Which of 9 crystals of space group Cm has a minimum direct gap of 0.832 eV, within 0.200 eV? We calculate the minimum direct gap for one candidate at a time, with mBJ in VASP 6.6.1. The structures themselves were not relaxed here. That was done before, with r2SCAN. We already know the mean atomic mass of all candidates. Here it is.

```
candidate,mean atomic mass (u)
Zn3HgSe2S2,77
In5As2P3,82
AlIn4SbAs4,91
Al3InS6,39
BaZr2PbO6,62
Ga2In3Sb5,109
YScC3N6,23
GaInH6N2F6,21
MgZnS2,38
```

A rule of thumb guides the next pick. In earlier results for crystals of space group Cm, those with a higher mean atomic mass mostly have a smaller minimum direct gap.

The first candidate is Zn3HgSe2S2. Its minimum direct gap comes out at 1.627 eV. That is too high. So the next crystal should have a higher mean atomic mass. We pick AlIn4SbAs4, with 91 u. It gives 0.772 eV. So the search has found its crystal. It took two runs.